Find the thickness of a film with (010) faces at which Nb2As3P (Cm) has a mean nearest-neighbour distance of 2.508 Å, within 0.002 Å. The runs use PBEsol in the unnamed plane-wave code. We may compute the crystal at 5, 6.7, 8.3 and 10 Å and at no other setting.

The first run, at 5 Å, gives 2.495 Å. An end setting was used first and its value is too low. Only one side is left to search, and 6.7 Å comes next, with 2.507 Å. The result meets the target 2.508 Å within the tolerance, so no further run is needed.